### Identifying a crystal with a given electron affinity among films that contain sulfur

The task is to find, among 14 films that contain sulfur, a crystal whose electron affinity is 4.05 eV, within 0.06 eV. Each candidate is calculated in turn with PBEsol as implemented in GPAW 26.7.0 with local orbitals. The table below lists the band gap of the candidates, as obtained in earlier calculations.

| candidate | crystal structure | film | band gap (eV) |
|---|---|---|---|
| In2TeS(100) | Pmn2_1 | 8.4 Å | 0.92 |
| Cd5Se2S3(110) | – | 10 Å, Se at the surface | 1.40 |
| Pb6SeS5(10-10) | P-3m1 | 7.3 Å | 0.86 |
| MgS(001) | rock salt | 12.9 Å | 2.69 |
| Zn2Cd3S5(010) | Cm | 4.0 Å | 2.47 |
| Cd5S3O2(110) | – | 10 Å, O at the surface | 0.74 |
| MgCdS2(110) | P4/mmm | 10.6 Å | 0.43 |
| NbCo2SbS2(100) | Pmn2_1 | 3.6 Å | 0.20 |
| CdS(11-20) | wurtzite | 6.2 Å | 2.06 |
| LiGaS2(100) | Pna2_1 | 9.8 Å | 2.43 |
| Cd2SeS(110) | P4/mmm | 5.5 Å | 0.70 |
| Pb3SeS2(010) | Immm | 12.0 Å | 1.06 |
| SiS2(110) | I-42d | 7.6 Å | 2.28 |
| Sn2SeS(11-20) | R-3m | 4.1 Å | 1.22 |

Among films that contain sulfur, a larger band gap has mostly gone together with a smaller electron affinity in earlier results, and the choice of candidates is guided by this.

The search begins with Cd5S3O2(110). Its electron affinity is 4.71 eV. The value exceeds the target, so we turn to a larger band gap and calculate CdS(11-20) (2.06 eV), which yields 4.09 eV. This crystal matches the target of 4.05 eV within the tolerance and is the one that was looked for.